**Finding the biaxial strain in the (110) plane at which NbRh3 (Cu3Au type) reaches a set Fermi velocity**

This search finds the biaxial strain in the (110) plane that gives NbRh3 (Cu3Au type) a Fermi velocity of 7.74 ×10⁵ m/s, within 0.02 ×10⁵ m/s. Each run is an HSE12 calculation in the unnamed plane-wave code. Only the settings -3, -1.5, 0, +1.5 and +3 % can be computed.

A first calculation at 0 % returns 7.52 ×10⁵ m/s. One run cannot show the direction for a value below the target. A run at -3 % is added and gives 7.73 ×10⁵ m/s. The value falls within the tolerance, and no further runs are needed.